**Share of Sn replaced by Ge as a means of setting the volume per atom of Sn4AsS2Cl (Pm)**

We seek the share of Sn replaced by Ge at which the volume per atom of Sn4AsS2Cl (Pm) equals 22.35 Å³ to within 0.20 Å³. The calculations use rev-vdW-DF2 as implemented in VASP 6.6.1. Runs are limited to 0, 25, 50, 75 and 100 %, and no intermediate settings are available.

The first run, at 0 %, gives 26.04 Å³. A value that is too high at the outermost setting leaves only one direction for the search. The next run therefore used 25 %, and the value obtained was 25.00 Å³. Drawing a straight line through the two most recent points gives about 89 % for the target. The closest setting we can use is 100 %, and it yields 22.27 Å³. This lies within the tolerance, and the search is complete after three runs in total.

All runs mentioned in this section appear in the table that follows, arranged in the order of their execution.

```
share replaced (%),volume per atom (Å³)
0,26.04
25,25.00
100,22.27
```